An electron affinity of 2.21 eV, to within 0.20 eV, is sought among 14 films with (100) faces that contain oxygen. One candidate at a time is calculated with LDA in GPAW 26.7.0. The geometries used here had been relaxed with r2SCAN.

The band gap of each candidate is known from earlier calculations and is listed in the following table.

| candidate | crystal structure | film | band gap (eV) |
|---|---|---|---|
| BSbO4(100) | I-4 | 7.2 Å | 2.64 |
| Sr2ZrTiO6(100) | I4/m | 11.2 Å | 2.85 |
| CuBiSeO(100) | P4/nmm | 7.8 Å | 0.43 |
| HfO2(100) | rutile | 12.0 Å | 3.92 |
| SiO2(100) | P4_12_12 | 7.6 Å | 5.76 |
| GeSnO4(100) | P-42_1m | 9.2 Å | 1.47 |
| CdSeO4(100) | Pmn2_1 | 13.1 Å | 2.02 |
| ZnSn2O3(100) | C2/m | 8.9 Å | 1.92 |
| Li2SO4(100) | P2_1/c | 8.1 Å | 5.90 |
| Ga2O3(100) | C2/m | 17.9 Å | 2.15 |
| LiGaO2(100) | Pna2_1 | 8.1 Å | 1.94 |
| Zn2AgBO4(100) | I-42m | 7.1 Å | 0.70 |
| ZrSO(100) | P4/nmm | 5.4 Å | 1.58 |
| ZrO2(100) | P4_2/mnm | 9.7 Å | 3.85 |

For films with (100) faces that contain oxygen, a smaller electron affinity has mostly been found together with a larger band gap in earlier results, and candidates are chosen on this basis.

Starting with Ga2O3(100), the result is 5.17 eV. The value exceeds the target. Next, SiO2(100) is chosen for its larger band gap (5.76 eV), and 2.12 eV is obtained. The target, 2.21 eV, is met by this crystal, which is therefore the one sought.